Here we search for a band gap of 1.06 eV, within 0.10 eV, among 11 films that contain germanium. Candidates are calculated one at a time with PBE in VASP.

From earlier calculations we already know the mean nearest-neighbour distance of every candidate. Here they are:

\begin{tabular}{lrrr}
\hline
candidate & crystal structure & film & mean nearest-neighbour distance (Å) \\
\hline
Pd4Si3Ge(100) & – & 11 Å, Ge at the surface & 2.47 \\
Ge4SnTe4S(11-20) & R3m & 6.3 Å & 2.65 \\
NiGe(010) & Pnma & 5.1 Å & 2.33 \\
Si4GeC(010) & Cm & 3.6 Å & 1.99 \\
TiMoGe2(010) & P-6m2 & 9.1 Å & 2.59 \\
ZnGeN2(100) & Pna2\_1 & 11.0 Å & 1.87 \\
NiPtSiGe(100) & Pmn2\_1 & 5.4 Å & 2.35 \\
SiGeO4(001) & P2\_1/c & 7.1 Å & 1.71 \\
NiPdSiGe(100) & Pmn2\_1 & 3.5 Å & 2.27 \\
GeSnO4(001) & I4\_1/a & 8.2 Å & 1.85 \\
TiGe2O6(001) & C2 & 17.6 Å & 1.77 \\
\hline
\end{tabular}

Earlier results tell us something useful here: among films that contain germanium, the band gap is mostly smaller when the mean nearest-neighbour distance is larger. The choice of candidates follows this trend. Our first run is for Pd4Si3Ge(100), which gives 0.00 eV. That is too low, so the next candidate should have a smaller mean nearest-neighbour distance: NiPdSiGe(100), with 2.27 Å. It gives 0.00 eV. Too low. Next is Si4GeC(010), whose mean nearest-neighbour distance is smaller, at 1.99 Å. Its result is 0.85 eV. The last two results, joined by a straight line, point to a mean nearest-neighbour distance of about 1.92 Å. Among those left, ZnGeN2(100) is closest at 1.87 Å. It gives 1.02 eV. That meets the target of 1.06 eV within the tolerance, so this is the crystal we wanted.